Among 11 films that contain antimony, we look for one with an electron affinity of 3.548 eV ± 0.030 eV. Candidates are calculated one by one with PBE+D3(BJ) in CP2K 2026.2. The crystal structures were relaxed beforehand with PBEsol.

Known band gaps of the candidates, from earlier calculations:

| candidate | crystal structure | film | band gap (eV) |
|---|---|---|---|
| In2SbAs(11-20) | P3m1 | 8.9 Å | 1.00 |
| CaCd2Sb2(10-11) | P-3m1 | 10.6 Å | 0.49 |
| Al2In3Sb4As(11-20) | R3m | 4.4 Å | 1.33 |
| NaSbTeSe(11-20) | R3m | 8.4 Å | 0.98 |
| Ga4InSbAs4(11-20) | R3m | 6.2 Å | 0.21 |
| In2SbP(11-20) | R3m | 4.4 Å | 1.49 |
| Al2Ga2SbAs3(11-20) | R3m | 10.2 Å | 0.52 |
| In5SbAs3P(11-20) | R3m | 8.7 Å | 0.90 |
| Ga3Sb2As(100) | I-4m2 | 4.2 Å | 0.76 |
| GaInSbP(11-20) | R3m | 4.2 Å | 1.52 |
| Al2Ga2InSb5(11-20) | R3m | 8.8 Å | 0.67 |

For films that contain antimony, a larger band gap has mostly gone with a smaller electron affinity in earlier results, and the choice follows this.

For Ga3Sb2As(100), the first candidate, the electron affinity is 3.978 eV. Since the value is too high, the next candidate has a larger band gap: Al2In3Sb4As(11-20), with 1.33 eV. Result: 3.629 eV. By a straight line through the last two points, the target lies near a band gap of 1.46 eV. In2SbP(11-20), with 1.49 eV, comes closest and gives 3.567 eV. This is the crystal sought, and the search stops here after three runs.